# The volume per atom of Te (P3_221) as a function of share of Te replaced by Se

At which share of Te replaced by Se does the volume per atom of Te (P3_221) reach 25.665 Å³, within 0.500 Å³? This is answered here by calculations with LDA in CP2K 2026.2. For reference, the available settings are 0, 16.7, 66.7, 83.3 and 100 %, and no others.

We begin at 16.7 %, which gives 30.570 Å³. Since the result is too high and the direction is not yet known, the next run is at 66.7 %. It yields 25.744 Å³. The result meets the target within the tolerance, which ends the search after two runs.